Calculations with PBEsol, run in VASP, were set up to find the share of Ba replaced by Sr at which the lattice parameter c of BaSnO2 (P2_1/c) reached 5.1290 Å, give or take 0.0200 Å. Only a fixed set of settings was available for the simulations: 0, 25, 50, 75 and 100 %.

The first run, at 0 %, gave 5.4570 Å. An extreme setting opened the search and produced a value above the target. The next step therefore went the only way left, to 25 %, where the result was 5.3974 Å. That step went the right way but not far enough, so the next run was at 50 %, further on. It gave 5.3293 Å. The change was in the right direction but too small, so 75 % was tried next and gave 5.2302 Å. The result moved toward the target without reaching it, so the search continued to 100 %, which gave 5.1403 Å. With that, the target of 5.1290 Å was met, and the search stopped.